Objective: a mean nearest-neighbour distance of 2.5959 Å ± 0.0300 Å among 12 crystals that contain gallium. Method: SevenNet-0 in SevenNet, one candidate per run. Candidates and their known mean atomic masses:

```
candidate  structure  mean atomic mass (u)
Ca2GaAuO4     P4/mmm                    51
ScGaAu2S4      P-3m1                    80
AlGa5As5P       P3m1                    65
GaInTe3     P6_3/mmc                   113
GaFe2N3         Imm2                    37
Sc3GaN4       P4/mmm                    33
GaIn2As3       I-4m2                    87
Ga2Ni2N       P4/mmm                    54
LiGaO2        Pna2_1                    27
ScAl2GaP4     P4/mmm                    37
Ga2InSb3        Imm2                   103
Zn4GaInO7   P6_3/mmc                    43
```

Among crystals that contain gallium, a higher mean atomic mass has mostly gone with a larger mean nearest-neighbour distance in earlier results, and the search uses this to choose the next candidate.

The search begins with Ga2Ni2N, for which the result is 2.0740 Å.

The result is too low. GaIn2As3, with a higher mean atomic mass (87 u), follows and gives 2.5986 Å.

This crystal meets the target, and no further candidates need to be checked.